Calculations with r2SCAN in VASP are used to locate the biaxial strain in the (001) plane at which the density of Ba2TaIrO6 (P4/mmm) equals 8.68 g/cm³ to within 0.03 g/cm³. Runs are available only at 0, +1.5, +3 and +4.5 %.

The search starts at 0 %, where the value is 9.11 g/cm³. The current value is too high, and stretching a crystal usually lowers its density. This points to +1.5 % as the next setting. It gives 8.90 g/cm³. A linear estimate from the last two runs puts the target near +3.1 %. The closest setting available is +3 %, and it yields 8.69 g/cm³. The value falls inside the tolerance, and the search ends here.

The table below lists all runs described above in the order in which they were made.

| strain (%) | density (g/cm³) |
|---|---|
| 0 | 9.11 |
| 1.5 | 8.90 |
| 3 | 8.69 |